### Screening crystals of space group R3m by transverse speed of sound

The target is a transverse speed of sound of 2.4 km/s, with a tolerance of 0.1 km/s. There are 9 crystals of space group R3m to choose from. Each transverse speed of sound comes from a PBEsol calculation in the unnamed code. Each candidate has a known volume per atom from previous calculations. The table shows these values.

```
candidate   volume per atom (Å³)
HgZnTe2                   31.105
Cs4CdAsP                  44.668
Rb4CdAsP                  40.395
Zn5Te2Se2S                23.866
HfNbC                     14.835
AlB4As2P3                 13.940
Rb2IBrO6                  17.995
Al4CdAs4S                 23.123
K4CdAsP                   36.243
```

Among crystals of space group R3m, a larger volume per atom usually goes with a lower transverse speed of sound. The search uses this to pick the next candidate.

For HgZnTe2, the first candidate, the transverse speed of sound is 1.6 km/s. This is too low. So a crystal with a smaller volume per atom is next: Al4CdAs4S, with 23.123 Å³. It gives 2.9 km/s. A straight line through the last two results puts the target at a volume per atom of about 26.193 Å³. Of the crystals left, Zn5Te2Se2S comes nearest, with 23.866 Å³. It gives 2.2 km/s. The search ends here without a match. Based on the results so far and the rule that guided the search, the wanted crystal should have a volume per atom between 23.123 Å³ and 23.866 Å³. None of the untried candidates falls in that range. The closest result was that of Zn5Te2Se2S, at 2.2 km/s.